### Search for the biaxial strain in the (001) plane that yields a target mean nearest-neighbour distance in TiV4Si3 (I4/mcm)

A target mean nearest-neighbour distance of 2.42 Å for TiV4Si3 (I4/mcm), within 0.01 Å, is approached by varying the biaxial strain in the (001) plane, with each run computed using r2SCAN in VASP. The accessible settings were limited to -2.4, -1.2, 0, +1.2 and +2.4 %, and no intermediate values were considered.

A value of 2.47 Å results from the initial calculation at +1.2 %. The value obtained so far was too high. Since stretching a crystal usually moves its atoms apart, the search was moved to -1.2 %, where 2.44 Å was obtained.

Linear estimation based on the last two runs gives a setting of about -2.8 %. The run at -2.4 %, the closest available, results in 2.42 Å. The tolerance is therefore satisfied, and the search was completed after three runs.